The question is at which strain along [1-100] under uniaxial stress the mean nearest-neighbour distance of In6Sb2P3N (P3m1) reaches 2.533 Å, within 0.001 Å. I answer it with PBE calculations in VASP. My runs are limited to -2.4, -1.6, -0.8 and 0 %.

My first setting was 0 %, which gives 2.543 Å.

It is known that stretching a crystal usually moves its atoms apart. The value I have is too high, so I stepped to -1.6 % on the appropriate side and obtained 2.534 Å. That is within tolerance, so I stopped there.